Locating a wanted change in volume per atom among zirconium-doped crystals

Calculations with PBEsol in the unnamed code search 11 zirconium-doped crystals for a change in volume per atom of 4.3 %, within 0.2 %, one candidate at a time.

For each candidate, earlier calculations already provide the distance to the site's neighbours. The following table summarises these values.

| candidate | crystal structure | defect | mean distance to neighbours (Å) |
|---|---|---|---|
| CdS | zinc blende | Zr-doped, cell of 32 atoms | 2.469 |
| ThCr2Si2 | I4/mmm | Zr-doped, cell of 25 atoms | 3.141 |
| KBi2 | I4_1/amd | Zr-doped, +3.6% biaxial strain in the (001) plane, cell of 24 atoms | 3.935 |
| InSb | zinc blende | Zr-doped, cell of 32 atoms | 2.811 |
| Ta3Nb5N8 | Pm | Zr-doped, cell of 32 atoms | 2.241 |
| Ga2O3 | C2/m | Zr-doped, cell of 30 atoms | 1.963 |
| Hf4TiN5 | I4/mmm | Zr-doped, cell of 50 atoms | 2.250 |
| Hf2InN | P6_3/mmc | Zr-doped, cell of 32 atoms | 2.267 |
| YAl4N5 | C2/m | Zr-doped, cell of 60 atoms | 2.192 |
| HfTaCN | Cm | Zr-doped, cell of 24 atoms | 2.278 |
| NbB2 | P6/mmm | Zr-doped, cell of 24 atoms | 2.455 |

Among zirconium-doped crystals, a larger distance to the site's neighbours mostly goes with a smaller change in volume per atom, as earlier results show. The search uses this to pick candidates. For the first candidate, Zr-doped ThCr2Si2, the calculation gives -3.0 %. To raise the result, the next candidate is Zr-doped Ga2O3, whose distance to the site's neighbours of 1.963 Å is smaller. It gives 4.3 %. With this result, the search has found the crystal it looks for.